We searched for the shear strain between [001] and [110] that gave ZnAg (CsCl type) a mean nearest-neighbour distance of 2.7014 Å, within 0.0020 Å. The calculations used PET-MAD-S 1.6 in UPET 0.3.1. Runs were possible only at 0, +0.75, +1.5 and +2.25 %.

First we tried +0.75 %. That gave 2.7147 Å.

That was too high. One run did not show which way to go, so we tried +2.25 %. It gave 2.6955 Å.

The linear estimate from the last two runs was about +1.79 %. The nearest setting we could use was +1.5 %. There the value was 2.7051 Å.

No setting met the tolerance. The target of 2.7014 Å lay between the results of two neighbouring settings, +1.5 % and +2.25 %. Of the two, +1.5 % came closer, with 2.7051 Å. Joining the two results by a straight line gave about +1.79 % for the target.